Target: a volume per atom of 20.301 Å³ (tolerance 0.030 Å³) for LaRhGe3 (I4mm), to be reached by adjusting the biaxial strain in the (001) plane. Method r2SCAN, code GPAW. Calculations are limited to -1, 0, +1 and +2 %.

A first calculation at 0 % yields 19.846 Å³. Stretching a crystal usually gives it more volume. With the value too low, +2 % is the next setting, and it yields 20.292 Å³. That meets the target of 20.301 Å³. Search complete.